Goal: a density of 7.148 g/cm³ for Ba2LaTaO6 (C2/m), within 0.010 g/cm³, set by biaxial strain in the (001) plane. All runs are PET-OMAD-S calculations in UPET. The available settings are limited to -2, -1, 0, +1 and +2 %. No other values can be run.

Run 1 is at −2 %: 7.241 g/cm³. The value is too high. Since stretching a crystal usually lowers its density, the next run uses 0 %, which gives 7.117 g/cm³. The runs at −2 % and 0 % bracket the target. At −1 %, between them, the result is 7.177 g/cm³. Look at −1 % and 0 %. No other setting lies between them. The target of 7.148 g/cm³ falls between their results. But both results miss the tolerance. So the search ends with −1 % as the closest, at 7.177 g/cm³. Drawing a straight line between the two results gives about −0.5 %.